### Screening crystals of three elements for a target maximum zone-centre phonon frequency without LO shift

Candidates: 9 crystals of three elements. Target maximum zone-centre phonon frequency without LO shift 687.4 cm⁻¹ ± 20.0 cm⁻¹. One calculation per candidate, HSE06, the unnamed code.

Mean atomic mass is available for every candidate:

```
candidate  structure  mean atomic mass (u)
NbCu6Mo       P4/mmm                  71.3
MgGeAs2        I-42d                  61.7
NiAgO2          R-3m                  49.6
TiCo2Si2      I4/mmm                  44.4
LiNbO2      P6_3/mmc                  33.0
TiAlCu2       P4/mmm                  50.5
LiCo2Ge      Heusler                  49.4
Sr2MgS3        P-3m1                  49.3
Cd2SiO4       I4/mmm                  45.3
```

Previous results for crystals of three elements: higher mean atomic mass, mostly lower maximum zone-centre phonon frequency without LO shift. Used to order the candidates.

First candidate: Cd2SiO4. Maximum zone-centre phonon frequency without LO shift: 788.1 cm⁻¹. Above target, so higher mean atomic mass next: TiAlCu2, mean atomic mass 50.5 u, gives 275.3 cm⁻¹. This is too low, so the next candidate has a lower mean atomic mass: Sr2MgS3, with 49.3 u. It gives 316.6 cm⁻¹. After three runs, the search ends here. Judging by the results to date and the rule used to choose candidates, the mean atomic mass of the wanted crystal should lie between 45.3 u and 49.3 u, but no remaining candidate has a mean atomic mass in that interval. The nearest was Cd2SiO4, with 788.1 cm⁻¹.